Search over strain along [100] under uniaxial stress for a chosen volume per atom in Ag2S (Cmcm)

The aim is to find the strain along [100] under uniaxial stress at which the volume per atom of Ag2S (Cmcm) reaches 19.99 Å³, to within 0.04 Å³. The volume per atom is calculated with PBEsol in VASP 6.6.1. Calculations are available only at the following settings: -3, -1.5, 0, +1.5 and +3 %.

At 0 %, the first run yields 19.36 Å³. Too low so far. To find out which way to move, a second run is made at +1.5 %, and it yields 19.20 Å³. Reversing direction, the next run is made at −3 %, and gives 19.96 Å³. That is close enough to 19.99 Å³, and no further runs are made. In total three runs were needed.

For reference, the runs described above are tabulated here in the order in which they were performed.

```
strain (%)  volume per atom (Å³)
0                          19.36
1.5                        19.20
−3                         19.96
```